Our aim is to tune the biaxial strain in the (0001) plane until the volume per atom of CoAg3 (P-6m2) equals 15.30 Å³ within 0.04 Å³, with every step computed using EAM in LAMMPS. The settings available for the runs are limited to -2, -1, 0, +1 and +2 %.

Starting at 0 %, we obtain 15.67 Å³.

The result up to this point is too high. It is known that stretching a crystal usually gives it more volume, so the setting has to be shifted accordingly, and with -2 % the calculation gives 15.29 Å³. Since this is within the tolerance, no further runs are needed, and the search ends after two runs.